**Density of In2BiSb (R3m) as a function of biaxial strain in the (0001) plane**

The biaxial strain in the (0001) plane is sought at which the density of In2BiSb (R3m) comes to 6.36 g/cm³, within 0.01 g/cm³. The density is calculated with PBE+D3(BJ) in CP2K. Runs can be made only at -1.6, -0.8, 0, +0.8 and +1.6 %.

The first run is at 0 % and gives 6.29 g/cm³. The value so far is too low. Since stretching a crystal usually lowers its density, the next setting is -0.8 %, on the side this indicates. It gives 6.36 g/cm³. The result lies within the tolerance around the target 6.36 g/cm³. The search stops after two runs.